Calculations with PBEsol in VASP determine at which strain along [001] under uniaxial stress the density of PbSe (rock salt) comes to 8.58 g/cm³ within 0.01 g/cm³. The available settings are limited to -3, -2, -1 and 0 %.

Our starting point is 0 %, with a result of 8.36 g/cm³. The current value is too low. Since stretching a crystal usually lowers its density, the next run uses −1 % and gives 8.43 g/cm³. A linear estimate from the last two runs places the target near −3.1 %. We run the closest available setting, −3 %, and obtain 8.58 g/cm³. This lies within the tolerance of the target, and the search ends here.